Goal: among 10 crystals that contain iridium, one with a density of 4.92 g/cm³, within 0.40 g/cm³. Candidates run one by one with PBE in the unnamed code.

Mean atomic mass, already known, for each candidate:

```
candidate          mean atomic mass (u)
Pt2IrSi4 (P-6m2)                   99.2
RhIr2 (CdI2 type)                 162.5
IrRu2 (P6_3/mmc)                  131.5
Ag2Ir (I4/mmm)                    136.0
KIr (Fd-3m)                       115.7
IrO (R-3m)                        104.1
Ir3F (Cu3Au type)                 148.9
Na4CdIr (F-43m)                    66.1
Rh2Ir3 (P6_3/mmc)                 156.5
IrBi (wurtzite)                   200.6
```

Earlier results for crystals that contain iridium show that those with a higher mean atomic mass mostly have a higher density. This guides the choice.

First candidate: Ir3F, density 17.42 g/cm³. To bring the result down, Na4CdIr was tried, having a lower mean atomic mass of 66.1 u. It gives 5.17 g/cm³. This crystal meets the target of 4.92 g/cm³ within tolerance. Search ends.